Calculations with PET-OMat-S, run in UPET 0.3.1, are made one candidate at a time to find which of 13 crystals of space group P4/mmm reaches a shear modulus of 18.51 GPa, within 3.00 GPa.

Earlier calculations give the volume per atom for every candidate, as shown in the table.

```
candidate  volume per atom (Å³)
NiRu                       12.3
Fe2Ni9Pt                   11.4
CaYFe2O5                   12.6
CoNi6Pt                    11.5
Fe5Pd3Rh2                  13.6
Al4Ni3Ag                   13.1
TaVCo2                     13.1
TaAlCu2                    14.0
Zn2Al3Ni5                  12.0
InNi2Au                    14.8
MnCoNiPt                   12.6
Mg6AuPd                    19.0
LiBi                       24.2
```

For crystals of space group P4/mmm, earlier results suggest that the volume per atom and the shear modulus tend to move in opposite directions. Candidates with a larger volume per atom are therefore expected to have a lower shear modulus. We start with Zn2Al3Ni5, which gives 51.25 GPa. This is too high, so a crystal with a larger volume per atom is tried next: TaAlCu2, whose volume per atom is 14.0 Å³. It gives 64.43 GPa. Against expectation, TaAlCu2 gives a value further from the target, so the volume per atom is only part of the picture. The search continues. To bring the value down, the search moves to a larger volume per atom. With 19.0 Å³, Mg6AuPd is chosen, and it gives 18.88 GPa. That matches the target of 18.51 GPa, so this is the crystal that was sought.